## Search among crystals of space group Cc for a crystal with a set band gap

It is to be found which of 8 crystals of space group Cc reaches a band gap of 1.0 eV to within 0.1 eV. For this, WC calculations in SIESTA are run on one candidate at a time. Relaxation of the crystal structures was carried out earlier with PBEsol. For all candidates, the mean atomic mass is known in advance. The values are given in the following table.

```json
[
  {"candidate": "GaAgAsBr", "mean atomic mass (u)": 83.1},
  {"candidate": "Si3Ge3N8", "mean atomic mass (u)": 29.6},
  {"candidate": "BaAsBr", "mean atomic mass (u)": 97.4},
  {"candidate": "Si2CSO", "mean atomic mass (u)": 23.2},
  {"candidate": "GaAl3N4", "mean atomic mass (u)": 25.8},
  {"candidate": "TaNb2P3", "mean atomic mass (u)": 76.6},
  {"candidate": "Ga2Se3", "mean atomic mass (u)": 75.3},
  {"candidate": "BaPBr", "mean atomic mass (u)": 82.7}
]
```

For crystals of space group Cc, it is known from earlier results that a higher mean atomic mass mostly goes with a smaller band gap. Candidates are chosen with this in mind.

A first calculation was made for GaAl3N4, giving 3.6 eV.

The last result lies above the target, which points to a crystal with a higher mean atomic mass. TaNb2P3, at 76.6 u, produces 0.0 eV.

The value is too low. The search moves to a lower mean atomic mass. For Ga2Se3, with 75.3 u, the result is 1.0 eV.

The target of 1.0 eV is met by this crystal, so the search is ended here.